For TiNbCN (Cm), we seek the biaxial strain in the (001) plane at which the strain normal to the plane equals 1.09 % within 0.10 %, using PBEsol calculations in VASP. For reference, the available settings are -1.5, -0.75, +0.75 and +1.5 %, and no others.

Starting at -0.75 %, the calculation gives 0.53 %. It is known that a crystal that is stretched in a plane usually gets thinner across it. With the current value too low, the next setting to try is -1.5 %, which yields 1.06 %. The result meets the target within the tolerance, which ends the search after two runs.